To find an electron affinity of 4.3 eV within 0.1 eV among 8 films that contain germanium, we calculated the candidates one at a time with optB88-vdW in VASP. These calculations start from structures that were relaxed with PBE beforehand. Here is the band gap for each candidate, taken from earlier calculations.

| candidate | crystal structure | film | band gap (eV) |
|---|---|---|---|
| SiGe(110) | zinc blende | 9.9 Å, H-capped | 1.19 |
| Si5Ge(11-20) | P3m1 | 7.8 Å, H-capped | 1.32 |
| Si3Ge(100) | P2/m | 19.2 Å, H-capped | 0.80 |
| GeSnTeSe(11-20) | R3m | 8.5 Å | 0.76 |
| Si2GeC(100) | Pmn2_1 | 10.0 Å | 0.39 |
| Ge2TeS(010) | Cm | 8.1 Å | 0.95 |
| BeGeAs2(11-20) | R3m | 9.7 Å | 0.22 |
| GeSnSe2(11-20) | R3m | 4.1 Å | 1.06 |

Since earlier results for films that contain germanium show a larger band gap mostly going with a smaller electron affinity, the search follows that pattern when choosing candidates.

The search begins with GeSnSe2(11-20), at 4.0 eV.

Too low. We move to a smaller band gap and try GeSnTeSe(11-20) (0.76 eV), which gives 4.3 eV.

That matches the target of 4.3 eV, so the search ends here.